Finding a crystal with the wanted minimum direct gap among crystals of four elements

The aim is to find, among 12 crystals of four elements, one whose minimum direct gap is 2.72 eV to within 0.10 eV. Each candidate is calculated in turn with PBE, using GPAW 26.7.0. We already have the formation energy for all candidates from earlier calculations. Here they are:

```json
[
  {"candidate": "AlIn2AsP2", "structure": "I-4m2", "formation energy (eV/atom)": -0.3517},
  {"candidate": "KScTi2O6", "structure": "I-42m", "formation energy (eV/atom)": -2.8380},
  {"candidate": "Ta2NbPO10", "structure": "Pm", "formation energy (eV/atom)": -2.3873},
  {"candidate": "LuYSi2O7", "structure": "C2", "formation energy (eV/atom)": -3.1635},
  {"candidate": "SiGeSn2O8", "structure": "Cmm2", "formation energy (eV/atom)": -1.7831},
  {"candidate": "Y3Sc2AlN6", "structure": "P2/m", "formation energy (eV/atom)": -1.5512},
  {"candidate": "MgZn3SeS3", "structure": "Pm", "formation energy (eV/atom)": -0.9326},
  {"candidate": "CaPbB4C4", "structure": "I422", "formation energy (eV/atom)": -0.0024},
  {"candidate": "TlBiSeS", "structure": "C2/m", "formation energy (eV/atom)": -0.4279},
  {"candidate": "MgZn5Cd2Te8", "structure": "P3m1", "formation energy (eV/atom)": -0.4971},
  {"candidate": "CsAsH2O4", "structure": "P2_1", "formation energy (eV/atom)": -1.3392},
  {"candidate": "YAl3B2N6", "structure": "P3m1", "formation energy (eV/atom)": -0.7963}
]
```

Past results for crystals of four elements point the way: a higher formation energy has mostly come with a smaller minimum direct gap, and the choice follows from that.

1. The search begins with AlIn2AsP2. Its minimum direct gap is 0.74 eV.
2. Too low a value calls for a lower formation energy. The candidate SiGeSn2O8, with -1.7831 eV/atom, is calculated next and gives 1.17 eV.
3. That is too low, so a crystal with a lower formation energy is next: KScTi2O6, whose formation energy is -2.8380 eV/atom. It gives 1.99 eV.
4. Below the target. LuYSi2O7 has a lower formation energy, -3.1635 eV/atom, and gives 4.78 eV.

We are closing this search with no hit. Judging by the results so far and the rule we searched by, the formation energy of the wanted crystal should lie between -3.1635 eV/atom and -2.8380 eV/atom. None of the untried candidates has a formation energy in that interval. The closest was KScTi2O6, with 1.99 eV.